Searching crystals of four elements for a given formation energy

Which of 10 crystals of four elements has a formation energy of -2.4870 eV/atom, within 0.0900 eV/atom? To answer this, the candidates are calculated one at a time with r2SCAN in the unnamed code.

The following table gives the mean atomic mass of every candidate. This property is known in advance.

```
candidate,structure,mean atomic mass (u)
Zn2Cd2SeS3,P3m1,66
SiGe4SnPb2,I-4,106
TiTa2NbC4,I-4m2,69
Ga4SbAsP2,R3m,67
AlIn3P3N,P3m1,60
YScAl2O6,R32,28
MgScTlAg,F-43m,95
Ga2In4Sb5As,P3m1,107
SrGa2Ge2O8,P-3,38
Y2AgAuSb4,P-4m2,121
```

Among crystals of four elements, the mean atomic mass and the formation energy mostly rise together. So a higher mean atomic mass points to a higher formation energy. This guides the next choice. The first candidate is Ga2In4Sb5As. Its formation energy comes out as -0.2328 eV/atom. This is too high. So the next candidate should have a lower mean atomic mass. It is SrGa2Ge2O8, with a mean atomic mass of 38 u. It gives -2.1814 eV/atom. A linear estimate from the last two results places the target near a mean atomic mass of 27 u. The closest remaining candidate is YScAl2O6 (28 u). It gives -3.5371 eV/atom. No crystal met the target. The search rule and the computed values together suggest a mean atomic mass of 28 u to 38 u. Every untried candidate lies outside this range. In total, three runs were made. The closest result was -2.1814 eV/atom, obtained for SrGa2Ge2O8.